A target effective electron mass among crystals that contain sulfur

The candidates are 14 crystals that contain sulfur. The goal is an effective electron mass of 0.30 mₑ, within 0.01 mₑ. Each candidate is calculated separately with PBE+D3 in GPAW 26.7.0. PBEsol was used for an earlier relaxation of the crystal structures.

Earlier calculations provide the starting data. The table lists the band gap for each candidate.

```
candidate   structure  band gap (eV)
Zn4SeS3            Pm          1.882
Zn3CdSeS3         R3m          1.546
AlGaIn2S6       P-6m2          0.355
Zn4SeS3          P3m1          1.674
Zn3Hg3SeS5       P3m1          0.450
SiSnS4             C2          1.666
BeS2             Cccm          1.100
NaInS2         Pna2_1          2.188
Mg2ZnHgS4          Cm          1.680
CdS          wurtzite          1.224
Cd4TeS3            Cm          0.480
Zn6Te3SeS2      P-4m2          1.015
Cd4SeS3          P3m1          0.803
Cd4SeS3            Pm          0.981
```

For crystals that contain sulfur, earlier results show a trend. Where the band gap is larger, the effective electron mass is mostly larger. The choice of candidates follows this trend. Zn4SeS3 (Pm) is calculated first. It gives 0.16 mₑ. The target is higher than this result. The next choice is NaInS2, whose band gap is larger, at 2.188 eV. It gives 0.30 mₑ. This is the crystal the search was looking for. It was found after two runs.